Which of 9 crystals that contain antimony has a bulk modulus of 48.42 GPa, within 2.00 GPa? The bulk modulus is calculated with MACE-MPA-0 in MACE, one candidate at a time.

The volume per atom of each candidate, known from earlier calculations, is listed below.

| candidate | structure | volume per atom (Å³) |
|---|---|---|
| Mg2Sb3AsO12 | Cmm2 | 11.1 |
| Al4Sb2AsP | R3m | 25.5 |
| Ga2In5Sb7 | R3m | 34.3 |
| Al2SbP | P3m1 | 24.9 |
| AlGa3InSb5 | Imm2 | 31.0 |
| HoScSb2 | R-3m | 27.4 |
| In7Sb3P4 | R3m | 30.4 |
| LaRhSb | P-62m | 23.3 |
| BiSbP2O10 | P-1 | 13.8 |

For crystals that contain antimony, earlier results indicate that the bulk modulus is mostly lower where the volume per atom is larger. The choice of candidates follows this. A first calculation for Ga2In5Sb7 gives 42.70 GPa. This is too low, so a crystal with a smaller volume per atom is next: AlGa3InSb5, with a volume per atom of 31.0 Å³. It gives 47.93 GPa. This crystal satisfies the tolerance and is the one looked for, and the search concludes after two runs.